Which biaxial strain in the (110) plane gives CoSi (P2_13) a volume per atom of 10.48 Å³, within 0.04 Å³? We find out by calculation with N12 in VASP 6.6.1. Only the settings -3, -1.5, 0, +1.5 and +3 % are open to us.

The search starts at +3 %, which gives 11.15 Å³.

So far the value is too high. We know that stretching a crystal usually gives it more volume. The search therefore moves to +1.5 %. The result is 10.95 Å³.

Fitting a straight line to the last two runs gives about −2.0 %. So the next run is at −1.5 %. It gives 10.58 Å³.

A linear estimate from the last two runs points to about −2.3 %. The closest setting we can use is −3 %. The result there is 10.40 Å³.

The target of 10.48 Å³ is bracketed by −3 % and −1.5 %. There is no setting between these two. Neither result is within the tolerance. We report −3 % as closest, with 10.40 Å³. A straight line between the two results hits the target at roughly −2.3 %.

Below, each run appears once, in the order in which it was made.

| strain (%) | volume per atom (Å³) |
|---|---|
| 3 | 11.15 |
| 1.5 | 10.95 |
| −1.5 | 10.58 |
| −3 | 10.40 |